For HfO2 (P2_1/c) I looked for the biaxial strain in the (001) plane that gives a volume per atom of 11.97 Å³, accepting a deviation of up to 0.03 Å³. The calculations were done with PBE in Quantum ESPRESSO. I can run the calculation at -2, -1, 0, +1 and +2 % and at no other setting.

The first run, at 0 %, gives 11.81 Å³. The value so far is too low. Since stretching a crystal usually gives it more volume, I moved to +2 %, which gave 12.09 Å³.

From the last two runs, a linear estimate points to about +1.1 %, so I chose +1 % as the nearest available setting. It gives 11.95 Å³. That meets the target within tolerance. I ended the search after three runs.